Among 11 crystals of four elements, is there one whose maximum zone-centre phonon frequency without LO shift comes to 196.47 cm⁻¹, within 20.00 cm⁻¹? The maximum zone-centre phonon frequency without LO shift of each candidate is worked out in turn, using MACE-MPA-0 in MACE.

The mean atomic mass of each candidate is already known, and is listed below.

| candidate | structure | mean atomic mass (u) |
|---|---|---|
| MgZn2HgS4 | P3m1 | 60.49 |
| ZrZn4Sb2P2 | P4/mmm | 73.13 |
| Y2PTe2Se | P-3m1 | 90.49 |
| VCrMo2N4 | P-6m2 | 43.86 |
| Zn3HgSe2S2 | Cm | 77.35 |
| Zr2NbSnO8 | Amm2 | 43.50 |
| Ni2Cu3AgSn2 | R3m | 81.66 |
| CsLiNb2O6 | R3m | 42.17 |
| Hf4W2BN | P-3m1 | 138.31 |
| MnCo3Si3Pb | R3 | 65.40 |
| MgZn2HgO4 | Ima2 | 52.46 |

Previous results for crystals of four elements suggest a useful rule: where the mean atomic mass is higher, the maximum zone-centre phonon frequency without LO shift is mostly lower. The search makes use of this.

1. Beginning with MgZn2HgS4, we obtain a maximum zone-centre phonon frequency without LO shift of 357.53 cm⁻¹.
2. To bring the value down, the next choice has a higher mean atomic mass: Ni2Cu3AgSn2, at 81.66 u, giving 192.74 cm⁻¹.

This crystal is the one the search set out to find.